Crystals that contain phosphorus: picking a crystal by its Debye temperature

Among 12 crystals that contain phosphorus, you look for a Debye temperature of 445 K, with a tolerance of 20 K. The calculations run one by one in UPET with PET-OMat-S. We start from known values. The next table gives the volume per atom of each candidate from earlier work.

| candidate | structure | volume per atom (Å³) |
|---|---|---|
| In3As2P | P3m1 | 28.57 |
| Rb3GaP2 | C2/c | 42.35 |
| MoP | I4_1md | 14.53 |
| TaVP2 | Imm2 | 14.69 |
| Al3AsPN | P3m1 | 17.96 |
| Co2P | antifluorite | 11.41 |
| Ta4As3P | C2 | 17.19 |
| Al2GaP2N | Imm2 | 17.14 |
| AlB2PN2 | P3m1 | 9.61 |
| CdPbP2 | I-42d | 27.89 |
| GaIn2B2P5 | R3m | 18.94 |
| AgPSe | Pnma | 23.41 |

Earlier results for crystals that contain phosphorus show that a larger volume per atom mostly goes with a lower Debye temperature. We use this to choose the next candidate.

For GaIn2B2P5, the first candidate, you obtain 385 K. Too low, so you choose Al2GaP2N, whose volume per atom is smaller at 17.14 Å³. The calculation gives 541 K. Too high, so you choose Al3AsPN, whose volume per atom is larger at 17.96 Å³. The calculation gives 442 K. The value is close enough to 445 K, so this crystal is the answer.